At which pressure does the minimum direct gap of CaC2 (I4/mmm) reach 1.631 eV, within 0.030 eV? We answer this with calculations using PBEsol in VASP 6.6.1. Only the following settings can be used in a run: 0, 5, 10 and 15 GPa.

Run 1 is at 5 GPa and gives 1.953 eV. The value is above the target. With only one run we cannot tell which way to move, so we try 0 GPa. The result is 2.167 eV. The result moved away from the target. So we go to the other side, to 15 GPa, and get 1.623 eV. No further runs are needed, because this value is within the tolerance. In total, the search took three runs.